### Search over pressure for a target volume per atom of Si7Ge4PbC4 (P3m1)

The question was at which pressure the volume per atom of Si7Ge4PbC4 (P3m1) reached 14.9 Å³, within 0.1 Å³. I answered it with calculations using PBEsol in VASP. Runs were possible at 0, 2.5, 5 and 7.5 GPa and at no other settings.

My first run was at 5 GPa. It gave 14.6 Å³. Since pressure lowers the volume per atom and the current value was too low, the next run went to 0 GPa. That run gave 15.5 Å³. A linear estimate from the previous two points gave about 3.3 GPa. I ran the nearest available setting, 2.5 GPa, which gave 15.1 Å³. In the end there was no suitable setting. The target of 14.9 Å³ fell between the results of 2.5 GPa and 5 GPa, adjacent settings whose values both lay outside the tolerance. The nearer one was 2.5 GPa, with 15.1 Å³, and a linear estimate placed the target near 3.5 GPa.